We have 11 crystals of space group P3m1 and want one with a band gap of 5.57 eV, within 0.10 eV. The band gap is calculated for one candidate at a time, with RPBE using GPAW. The crystal structures were relaxed beforehand with PBE, a different method from the one used for these values.

The table below gives the known mean atomic mass of each candidate.

```json
[
  {"candidate": "SiPb3Se", "mean atomic mass (u)": 145.73},
  {"candidate": "SnC3O8", "mean atomic mass (u)": 23.56},
  {"candidate": "InCo2Cu", "mean atomic mass (u)": 74.06},
  {"candidate": "MgZn3Cd2O6", "mean atomic mass (u)": 45.10},
  {"candidate": "Al3Ga2BN6", "mean atomic mass (u)": 26.27},
  {"candidate": "Sc3Al3Ga2N8", "mean atomic mass (u)": 29.21},
  {"candidate": "MgCd2Te3", "mean atomic mass (u)": 105.32},
  {"candidate": "InCuTe2", "mean atomic mass (u)": 108.39},
  {"candidate": "Zn2SeS", "mean atomic mass (u)": 60.45},
  {"candidate": "Li2ClF", "mean atomic mass (u)": 17.08},
  {"candidate": "Al2AsN", "mean atomic mass (u)": 35.72}
]
```

For crystals of space group P3m1, a higher mean atomic mass has mostly gone together with a smaller band gap in earlier results. We use this to decide which candidate to try.

The first candidate is Sc3Al3Ga2N8, with a band gap of 2.67 eV. That is too low, so the next candidate should have a lower mean atomic mass: Li2ClF, at 17.08 u. It gives 5.57 eV. This matches the target within the tolerance, so this crystal is the one we were looking for.